**Screening crystals that contain manganese for a target formation energy**

This search covers 14 crystals that contain manganese. The target is a formation energy of -1.351 eV/atom, within 0.060 eV/atom. PBE calculations in GPAW are run for one candidate at a time.

Each candidate's mean atomic mass is already known. The table below shows these values.

| candidate | mean atomic mass (u) |
|---|---|
| Mn2BiSbO6 (R3) | 53.66 |
| Mn3Ir (P6_3/mmc) | 89.26 |
| MnFe4Pd3Pt2 (Pm) | 98.77 |
| CsMn2P2 (I4/mmm) | 60.95 |
| MnFe7 (P2/m) | 55.73 |
| Mn4FeNi5 (P4/mmm) | 56.91 |
| Mn3Ni3Sn2 (Pm) | 72.29 |
| MnCoCuPb (F-43m) | 96.15 |
| VMnP (P4/nmm) | 45.62 |
| MnGeO3 (R3c) | 35.11 |
| MnFe4Ni2 (R-3m) | 56.53 |
| Mn2BiCl (P-6m2) | 88.58 |
| MnFeS2O8 (C2/m) | 25.24 |
| Mn4CoNi5 (P4/mmm) | 57.21 |

The choice of candidates follows a trend seen in earlier results for crystals that contain manganese. In these, a higher mean atomic mass usually comes with a higher formation energy.

Candidate one is MnFe4Pd3Pt2. Its calculated formation energy is -0.136 eV/atom.

This is too high. A crystal with a lower mean atomic mass is next: Mn2BiSbO6, with 53.66 u. It gives -1.366 eV/atom.

This matches the target of -1.351 eV/atom within the tolerance. It is the crystal that was sought.